The aim is to find the biaxial strain in the (10-10) plane for which CdTe (wurtzite) has an in-plane stress of -0.56 GPa, to within 0.10 GPa. Calculations with PBEsol, carried out in GPAW 26.7.0, serve this purpose. Results can be obtained at -1.6, -0.8, +0.8 and +1.6 %, and at no other settings.

An initial calculation at +1.6 % yields 1.00 GPa. It is known that more stretching needs more tensile stress. As the value at this stage is too high, the search proceeds to +0.8 %, which gives 0.50 GPa.

The last two runs, joined by a straight line, indicate the target at roughly -0.90 %. The closest setting that can be used is -0.8 %, where the result is -0.51 GPa. The result is therefore close enough to the target of -0.56 GPa, and the search ends after three runs.

For reference, the runs are tabulated below in the order of their execution.

| strain (%) | in-plane stress (GPa) |
|---|---|
| 1.6 | 1.00 |
| 0.8 | 0.50 |
| -0.8 | -0.51 |